For In2Ag4SnSb (Pmm2), we searched for the pressure that brings the lattice parameter a to 4.6087 Å, allowing a deviation of 0.0010 Å, using MACE-MPA-0 as implemented in MACE. Runs are available at 0, 1.5, 3, 4.5 and 6 GPa and at no other settings.

The first run, at 6 GPa, gives 4.6271 Å. Because the first run was already at a limit of the range and came out too high, the remaining choices all fall on one side. 4.5 GPa was next in line and produced 4.6090 Å. The value 4.6090 Å at 4.5 GPa is close enough to 4.6087 Å, which completes the search in two runs.